Among 10 silicon vacancies, the aim was to find one with a defect formation energy of 7.20 eV within 0.20 eV. The defect formation energy was calculated for one candidate at a time with PBE in VASP.

Values of the outward shift of the neighbours from earlier calculations are given for all candidates in the table that follows.

| candidate | crystal structure | defect | mean outward shift of neighbours (Å) |
|---|---|---|---|
| Pt2Si | I4/mmm | Si vacancy, cell of 23 atoms | 0.0 |
| Ti3TaSi4 | Pmmm | Si vacancy (site 1 of 2), cell of 31 atoms | 0.0 |
| Si2GeN4 | I-42d | Si vacancy, cell of 27 atoms | 0.1 |
| SiSnC2 | P-4m2 | Si vacancy, cell of 31 atoms | 0.4 |
| TaSi2 | P6_222 | Si vacancy, cell of 26 atoms | 0.0 |
| TiSiC2 | P3m1 | Si vacancy, cell of 35 atoms | 0.3 |
| CoNiSi2As2 | R3m | Si vacancy (next to 6 As, 3 Co and 1 Ni), cell of 23 atoms | 0.0 |
| Si7Sn | Pm | Si vacancy (site 6 of 14), cell of 31 atoms | -0.6 |
| TiSi | Pnma | Si vacancy, cell of 31 atoms | 0.0 |
| Si4SnC5 | P3m1 | Si vacancy (site 4 of 4), cell of 29 atoms | 0.3 |

Among silicon vacancies, earlier results showed that the defect formation energy was mostly higher where the outward shift of the neighbours was larger, and candidates were chosen accordingly.

The initial candidate, the Si vacancy in TiSi, gave a defect formation energy of 2.74 eV.

As the last result was too low, the search moved to a larger outward shift of the neighbours and took the Si vacancy in SiSnC2 (0.4 Å), giving 7.34 eV.

This crystal met the requirement, and the search ended after two runs.